We want to find, among 12 crystals of space group C2/m that contain oxygen, one whose Debye temperature is 477.6 K to within 20.0 K. Each candidate is calculated in turn with SevenNet-l3i5 in SevenNet. Earlier calculations give the mean nearest-neighbour distance for every candidate, as listed in the following table.

| candidate | mean nearest-neighbour distance (Å) |
|---|---|
| K8NbGaO8 | 2.2348 |
| YAl3O6 | 1.8465 |
| Ca2ZrTeO6 | 2.1673 |
| LaYSi2O7 | 1.7687 |
| Ca2BiSbO6 | 2.1154 |
| Mg2TiGeO6 | 1.9621 |
| MgAl4SnO8 | 1.9055 |
| Rb8NbGaO8 | 2.2908 |
| Al2GaInCu4O8 | 1.9011 |
| Na8NbGaO8 | 2.0897 |
| LaAl2Cu3O6 | 1.9180 |
| ZnAl4SnO8 | 1.9070 |

Earlier results help here. Among crystals of space group C2/m that contain oxygen, those whose mean nearest-neighbour distance is larger mostly have a Debye temperature that is lower, and this guides the choice. For Ca2BiSbO6, the first candidate, the result is 396.5 K. That falls short, so a crystal with a smaller mean nearest-neighbour distance is next. For Na8NbGaO8, with a mean nearest-neighbour distance of 2.0897 Å, we find 296.9 K. Here the rule of thumb fails: Na8NbGaO8 lies further from the target, which shows that the mean nearest-neighbour distance is not the only factor. Since the result is too low, we move to Al2GaInCu4O8, whose mean nearest-neighbour distance of 1.9011 Å is smaller. Its result is 476.2 K. That settles the search: this crystal is the one that was looked for.